# Setting the Fermi velocity of CuPt3 (Pmmm) through the pressure

Take CuPt3 (Pmmm). We change its pressure until the Fermi velocity is 2.715 ×10⁵ m/s, within 0.005 ×10⁵ m/s. The calculations are PBEsol, done in FLEUR MaX-R8.1. The structures were relaxed beforehand. That was done with PBE. There are runs at 0, 2.5, 5, 7.5 and 10 GPa. Those are the only settings we can use.

We start at 0 GPa. The result is 2.646 ×10⁵ m/s. At the extreme setting used first, the computed value is too low. The remaining settings lie on a single side, and 2.5 GPa is taken next. It gives 2.670 ×10⁵ m/s. A linear estimate from the last two points puts the target near 7.2 GPa. We run at 7.5 GPa, the closest available setting. That gives 2.718 ×10⁵ m/s. That result falls inside the tolerance. The search ends here, with three runs in total.